### Which of the films that contain strontium meets a target surface energy

To find a surface energy of 0.660 J/m², within 0.030 J/m², among 12 films that contain strontium, we evaluate the candidates one at a time with PBE in GPAW 26.7.0. The following table reports the mean nearest-neighbour distance of each candidate as known from earlier calculations.

| candidate | crystal structure | film | mean nearest-neighbour distance (Å) |
|---|---|---|---|
| SrS(110) | rock salt | 10.7 Å | 2.945 |
| Sr2HfSnO6(100) | I4/m | 8.7 Å | 2.126 |
| SrCaGe(001) | Pnma | 18.4 Å | 3.102 |
| SrMoGeO6(11-20) | P312 | 7.7 Å | 1.898 |
| SrTe(110) | rock salt | 11.9 Å | 3.289 |
| NaSrP(10-10) | P-62m | 13.3 Å | 2.954 |
| SrAlGe(11-20) | P-6m2 | 4.3 Å | 2.755 |
| Sr2Ge(110) | Pnma | 4.4 Å | 3.120 |
| SrF2(311) | fluorite | 5.3 Å | 2.320 |
| Sr3Ca(111) | Cu3Au type | 10.2 Å | 4.080 |
| BaSrBi(010) | Imm2 | 8.0 Å | 3.529 |
| SrB6(110) | Pm-3m | 8.9 Å | 1.875 |

The choice follows a trend from earlier results for films that contain strontium: those with a larger mean nearest-neighbour distance mostly have a lower surface energy.

1. We begin with Sr2HfSnO6(100) and obtain 1.143 J/m².
2. Too high, so we pick a crystal with a larger mean nearest-neighbour distance. The choice is SrAlGe(11-20), at 2.755 Å, which gives 0.803 J/m².
3. The last two results, joined by a straight line, reach the target at a mean nearest-neighbour distance of about 3.020 Å. Next comes NaSrP(10-10), the closest left at 2.954 Å, which gives 0.672 J/m².

This crystal fits the target of 0.660 J/m², and the search concludes after three runs in total.